Goal: find the share of Ta replaced by V at which the volume per atom of TaC (rock salt) reaches 9.026 Å³, within 0.100 Å³. We run PBE calculations in VASP. The only settings we can calculate are 0, 33.3, 66.7 and 100 %.

First run at 0 %: 11.229 Å³. At the extreme setting tried first, the value is too high, so only one direction is open. The next run takes 33.3 % and returns 10.601 Å³. Right direction, too short a step. The next run at 66.7 % gives 9.844 Å³. The trend is right but the step too small. We push on to 100 % and obtain 8.984 Å³. The value is close enough to 9.026 Å³, so the search closes after four runs. Between the runs, interpolation places exactly 9.026 Å³ at roughly 98.4 %.

Below, every run from this note appears in the order of execution.

| share replaced (%) | volume per atom (Å³) |
|---|---|
| 0 | 11.229 |
| 33.3 | 10.601 |
| 66.7 | 9.844 |
| 100 | 8.984 |